Using VASP at the PBEsol level, we searched for the biaxial strain in the (11-20) plane giving MgZnO2 (R-3m) a maximum zone-centre phonon frequency without LO shift of 542 cm⁻¹, within 1 cm⁻¹. Calculations can only be run at the following settings: -1.5, -0.75, 0, +0.75 and +1.5 %.

We started at 0 %, which gives 535 cm⁻¹. The value is below the target. With only one point the direction is unclear, so a second run at −0.75 % was made, giving 542 cm⁻¹. This is close enough to 542 cm⁻¹, and the search ends after two runs.